Among 14 crystals that contain arsenic, one with a band gap of 0.373 eV, within 0.050 eV, was sought. Candidates were calculated one after another with PBEsol in ABINIT. All structures were taken from prior relaxations with PBE. The mean atomic mass of each candidate was already known and is listed below.

```json
[
  {"candidate": "Al2SbAs", "structure": "R3m", "mean atomic mass (u)": 62.66},
  {"candidate": "Al3AsP2", "structure": "P3m1", "mean atomic mass (u)": 36.30},
  {"candidate": "Al4AsP3", "structure": "Amm2", "mean atomic mass (u)": 34.47},
  {"candidate": "Ga8Sb7As", "structure": "F-43m", "mean atomic mass (u)": 92.81},
  {"candidate": "InAs", "structure": "zinc blende", "mean atomic mass (u)": 94.87},
  {"candidate": "Al5As2P3", "structure": "R3m", "mean atomic mass (u)": 37.77},
  {"candidate": "Ga3AsP2", "structure": "P3m1", "mean atomic mass (u)": 57.67},
  {"candidate": "GaBSbAs", "structure": "P3m1", "mean atomic mass (u)": 69.30},
  {"candidate": "Al3AsP2", "structure": "Imm2", "mean atomic mass (u)": 36.30},
  {"candidate": "Ga5InAs3P3", "structure": "P3m1", "mean atomic mass (u)": 65.09},
  {"candidate": "Al2BiAs", "structure": "P3m1", "mean atomic mass (u)": 84.47},
  {"candidate": "Al2AsN", "structure": "P3m1", "mean atomic mass (u)": 35.72},
  {"candidate": "GaIn3As4", "structure": "P-43m", "mean atomic mass (u)": 89.23},
  {"candidate": "Al2SbAs", "structure": "P3m1", "mean atomic mass (u)": 62.66}
]
```

Among crystals that contain arsenic, a higher mean atomic mass had mostly gone with a smaller band gap in earlier results. The search used this as a guide, within crystals that contain arsenic only.

First, Ga3AsP2 was calculated. Its band gap came out as 0.876 eV. The result lay above the target. The next candidate, Al2BiAs, had a higher mean atomic mass (84.47 u) and gave 0.000 eV. A straight line through the last two results put the target at a mean atomic mass of about 73.06 u. Of the remaining candidates, GaBSbAs came nearest (69.30 u) and gave 0.000 eV. The result lay below the target. The next candidate, Al2SbAs (R3m), had a lower mean atomic mass (62.66 u) and gave 0.338 eV. The search ended with Al2SbAs (R3m), which gave 0.338 eV and met the target.